### Setting the density of CuAsS (Pnma): a search over biaxial strain in the (010) plane

CuAsS (Pnma): the biaxial strain in the (010) plane is sought at which the density equals 4.67 g/cm³ within 0.01 g/cm³. Runs use PBE in GPAW. Runs are available only at -1, -0.5, 0, +0.5 and +1 %.

At 0 % the result is 4.71 g/cm³.

Stretching a crystal usually lowers its density. With the value too high, the next run uses +0.5 % and gives 4.68 g/cm³. This meets the target of 4.67 g/cm³ within tolerance, so no further runs are needed.